Which of 11 crystals of space group Fm-3m has a minimum direct gap of 4.564 eV, within 0.200 eV? The minimum direct gap is calculated for one candidate at a time with HSE06 in the unnamed plane-wave code.

Earlier calculations provide the volume per atom for every candidate. These values are collected below.

```
candidate  volume per atom (Å³)
CaHfF6                     19.4
Ba2ZnWO6                   13.4
Ba2LaTaO6                  16.4
SrGeF6                     18.7
CaZrF6                     19.5
CaTiF6                     17.6
Ba2TaBiO6                  15.9
Ba2ScTaO6                  13.9
Ba2TaInO6                  14.2
ScTaPb2O6                  13.4
BaSrGe2O6                  11.4
```

Among crystals of space group Fm-3m, a larger volume per atom has mostly gone together with a larger minimum direct gap in earlier results, and the choice of candidates is guided by this.

1. A first calculation for CaHfF6 yields 9.497 eV.
2. This is too high, so a crystal with a smaller volume per atom comes next: Ba2TaInO6, whose volume per atom is 14.2 Å³. It gives 5.969 eV.
3. A straight line through the last two results puts the target at a volume per atom of about 12.1 Å³. Of the crystals left, BaSrGe2O6 comes nearest, with 11.4 Å³, and gives 1.516 eV.
4. The result lies below the target. Moving to a larger volume per atom, we calculate Ba2ScTaO6 (volume per atom 13.9 Å³) and find 4.698 eV.

No further crystals need to be examined, since this one meets the target within the tolerance.